Sought among 12 crystals of space group P-3m1: a mean nearest-neighbour distance of 2.4344 Å, within 0.0200 Å. Candidates are calculated one at a time with PBEsol in VASP.

Known mean atomic mass of each candidate:

| candidate | mean atomic mass (u) |
|---|---|
| Mg4ZnSnO6 | 31.4 |
| Ta2Co3Si4 | 72.3 |
| TiTa2SiC2 | 77.0 |
| TiTa2Ru3 | 118.8 |
| NaVS2 | 34.5 |
| La2O3 | 65.2 |
| Co3Pt2 | 113.4 |
| HfNb2O6 | 51.1 |
| Al2GaInO6 | 33.5 |
| Nb2MoN3 | 54.0 |
| TiNb3Al2Cu6 | 63.5 |
| Al6CoNiRu | 42.3 |

Earlier results for crystals of space group P-3m1 show that a higher mean atomic mass mostly goes with a larger mean nearest-neighbour distance. This guides the choice of candidates. Candidate 1 is TiNb3Al2Cu6, with a mean nearest-neighbour distance of 2.6135 Å. The value is above the target, so the next candidate has a lower mean atomic mass. This is Al6CoNiRu (42.3 u), which gives 2.4363 Å. Match found after two runs: this crystal meets 2.4344 Å within tolerance.